This section determines the strain along [010] under uniaxial stress for which TaRe (Cmmm) has a Fermi velocity of 6.72 ×10⁵ m/s, with a tolerance of 0.01 ×10⁵ m/s. The calculations were done with CP2K at the PBE level. Permitted settings for the runs: -0.5, 0, +0.5 and +1 %.

Run 1 at -0.5 % gives 6.76 ×10⁵ m/s. Because the first run was made at an end setting and gave a value above the target, the search can continue on one side only. The next run uses +0.5 % and gives 6.65 ×10⁵ m/s.

A straight line through the last two runs reaches the target at about -0.14 %. The nearest available setting is 0 %, which gives 6.72 ×10⁵ m/s. The result is within the tolerance, so no further runs are needed. Total: three runs.

A complete list of the runs, in order of execution, follows.

```
strain (%)	mean Fermi velocity (×10⁵ m/s)
-0.5	6.76
0.5	6.65
0	6.72
```